Search over strain along [111] under uniaxial stress for a target maximum zone-centre phonon frequency without LO shift in KTaO3 (cubic perovskite)

Our aim was to locate the strain along [111] under uniaxial stress at which KTaO3 (cubic perovskite) has a maximum zone-centre phonon frequency without LO shift of 543 cm⁻¹, allowing a deviation of 2 cm⁻¹, and we did this through a series of PBE calculations in the unnamed code. Our runs are restricted to -4.5, -3, -1.5 and 0 %, which means any answer must come from among these points.

We began at -3 % and obtained 530 cm⁻¹. That was lower than wanted, but one run could not show which way to go, so we probed at 0 % as well and found 503 cm⁻¹.

The last two runs, joined by a straight line, point to about -4.4 %. At -4.5 %, the nearest setting we could use, the calculation gave 544 cm⁻¹. The result matches the target of 543 cm⁻¹ within the tolerance, and with three runs made the search was finished.

To close this part of the report, the table below sets out each run in the order in which it was made.

\begin{tabular}{lr}
\hline
strain (\%) & max. phonon at Γ, no LO shift (cm⁻¹) \\
\hline
-3 & 530 \\
0 & 503 \\
-4.5 & 544 \\
\hline
\end{tabular}